### Matching a required formation energy within a set of crystals that contain zinc

Here the search runs over 13 crystals that contain zinc. The aim is a formation energy of -1.244 eV/atom, within 0.070 eV/atom, and each candidate is calculated separately with PBEsol in VASP 6.6.1.

The mean atomic mass is already known for all candidates. It is listed in the following table.

```
candidate     structure  mean atomic mass (u)
Mg2ZnCdO4            Cm                  36.3
LiZnPO4            Pnma                  23.9
Ti6ZnNi            Pm-3                  51.4
Zn2GaInNi4         Pmmm                  68.8
SrZn2Ge2         I4/mmm                  72.7
Zn2CuO3              C2                  40.4
Zn3CoO4              Pm                  39.9
Zn5SnTe6           P3m1                 100.9
ZnCdO2           P4/mmm                  52.4
ZnCdHg4Te6           Cm                 145.5
MgZn2HgSe2S2       Ima2                  72.2
ZnHg2Se3          I-4m2                 117.2
Mg4Zn3CdTe8         R3m                  89.2
```

Within crystals that contain zinc, earlier results show a higher mean atomic mass mostly paired with a higher formation energy, and this is what guides the choice here. The search starts with Zn5SnTe6. Its formation energy is -0.307 eV/atom. Too high. Following the rule of thumb, we choose Ti6ZnNi, whose mean atomic mass of 51.4 u is lower, and find -0.170 eV/atom. With Ti6ZnNi the value moved the wrong way. The mean atomic mass guides the search, but it does not decide everything, and we carry on. To bring the value down, we move to a lower mean atomic mass and take LiZnPO4, at 23.9 u. The calculation gives -2.194 eV/atom. By a linear estimate the target should lie at a mean atomic mass of about 36.8 u. No remaining candidate is closer than Mg2ZnCdO4, at 36.3 u, and its result is -1.953 eV/atom. Too low. Following the rule of thumb, we choose Zn2CuO3, whose mean atomic mass of 40.4 u is higher, and find -1.098 eV/atom. The result lies above the target. We therefore turn to a crystal with a lower mean atomic mass, namely Zn3CoO4 (39.9 u), and obtain -1.253 eV/atom. With this, the crystal that matches the target of -1.244 eV/atom has been found.